### Selecting one of the crystals of space group P4mm by its density

Our task is to find, among 12 crystals of space group P4mm, a crystal whose density equals 13.522 g/cm³ within 0.300 g/cm³. Calculations with AM05 in VASP are carried out for one candidate at a time.

We have at our disposal the mean atomic mass of each candidate, listed in the table below.

```json
[
  {"candidate": "Sr2H2BrCl", "mean atomic mass (u)": 48.77},
  {"candidate": "Na2Mg2CS", "mean atomic mass (u)": 23.11},
  {"candidate": "Sr2ZrTiO6", "mean atomic mass (u)": 41.03},
  {"candidate": "AlNiCuMo", "mean atomic mass (u)": 61.29},
  {"candidate": "FeCo3Ni3Pd", "mean atomic mass (u)": 64.39},
  {"candidate": "SrTiO3", "mean atomic mass (u)": 36.70},
  {"candidate": "TiAlNiRu", "mean atomic mass (u)": 58.65},
  {"candidate": "CoNiPtRu3", "mean atomic mass (u)": 102.65},
  {"candidate": "CoNiCu3Pt", "mean atomic mass (u)": 83.89},
  {"candidate": "FeCo3Ni3Pt", "mean atomic mass (u)": 75.48},
  {"candidate": "ZrGeO3", "mean atomic mass (u)": 42.37},
  {"candidate": "TiGeO3", "mean atomic mass (u)": 33.70}
]
```

Earlier results for crystals of space group P4mm show that those with a higher mean atomic mass mostly have a higher density as well. This guides the choice of the next candidate.

The search starts at ZrGeO3, whose calculated density is 5.053 g/cm³. This is too low, so a crystal with a higher mean atomic mass is taken next: CoNiPtRu3, with a mean atomic mass of 102.65 u. It gives 13.581 g/cm³. The value is within the tolerance of the target, and this crystal is the one sought.